# Locating the pressure at which HfB2 (P6/mmm) attains a target volume per atom

The aim is to find the pressure at which the volume per atom of HfB2 (P6/mmm) reaches 9.352 Å³, within 0.020 Å³. This is determined by a series of PET-MAD-S 1.6 calculations in UPET. Calculations are available only at the following settings: 0, 2.5, 5, 7.5 and 10 GPa.

At 0 GPa, the initial calculation yields 9.776 Å³. The result up to this point is too high. Given that pressure lowers the volume per atom, the setting 2.5 GPa is examined next. It gives 9.648 Å³. A linear estimate from the two latest runs gives approximately 8.3 GPa. The nearest available setting is 7.5 GPa, where the result is 9.434 Å³. According to a linear estimate based on the last two runs, the target should be met at about 9.4 GPa. At 10 GPa, the nearest setting that can be used, the result is 9.342 Å³. This is within the tolerance around the target, and no further runs are needed. The search required four runs in total.

The complete set of runs, arranged in the order in which they were made, is given in the table below.

| pressure (GPa) | volume per atom (Å³) |
|---|---|
| 0 | 9.776 |
| 2.5 | 9.648 |
| 7.5 | 9.434 |
| 10 | 9.342 |